Our goal here is a density of 4.70 g/cm³ for Cs (bcc), within 0.20 g/cm³. We vary the pressure and calculate each setting with r2SCAN in the unnamed plane-wave code. The settings we can actually compute are 0, 0.3, 1.5, 3, 5, 7.5 and 10 GPa, and that is the full list.

At 0 GPa, our first calculation gives 1.80 g/cm³. Right now we are too low. Here the physics helps: pressure raises the density. That points us to 0.3 GPa, which gives 2.04 g/cm³.

We take a linear estimate through the last two runs: about 3.62 GPa. The nearest available setting, 3 GPa, gives 3.49 g/cm³. A straight line through the last two runs hits the target at about 5.25 GPa. The nearest setting we can use is 5 GPa, and it gives 4.67 g/cm³. This one lands close enough to 4.70 g/cm³, inside the tolerance, and the search ends.